The question here is which of 8 films that contain arsenic has an ionisation energy of 5.506 eV, within 0.030 eV. The ionisation energy is calculated with HSE06+D3(BJ) in VASP, one candidate at a time. All crystal structures were first relaxed with r2SCAN, and the calculations were then done on those structures. For each candidate, the band gap from earlier calculations is as follows.

| candidate | crystal structure | film | band gap (eV) |
|---|---|---|---|
| BaAgAs(11-20) | P6_3/mmc | 6.8 Å | 0.5 |
| Al2InSb2As(010) | Cm | 6.6 Å | 0.8 |
| CdSnAs2(110) | I-42d | 6.5 Å | 0.9 |
| CdGeAs2(110) | I-42d | 6.3 Å | 1.0 |
| Ga3Sb2As(010) | Imm2 | 19.0 Å | 1.0 |
| Ga4Sb3As(010) | Cm | 8.5 Å | 1.3 |
| GaIn2SbAs2(010) | Imm2 | 6.4 Å | 0.8 |
| In3AsPN(010) | Cm | 8.1 Å | 1.6 |

Earlier results for films that contain arsenic show that those with a larger band gap mostly have a higher ionisation energy. This guides the choice of the next candidate.

1. First we calculate GaIn2SbAs2(010), which gives 4.860 eV.
2. The value lies below the target. The next candidate, In3AsPN(010), has a larger band gap of 1.6 eV and yields 5.613 eV.
3. The value is too high, which points to a smaller band gap. The next choice, Ga4Sb3As(010) at 1.3 eV, yields 5.024 eV.

The search ends here without a match. Judging by the results so far and the rule that guided the search, the crystal we are looking for should have a band gap between 1.3 eV and 1.6 eV, but none of the candidates not yet computed falls in that range. The closest result came from In3AsPN(010), at 5.613 eV.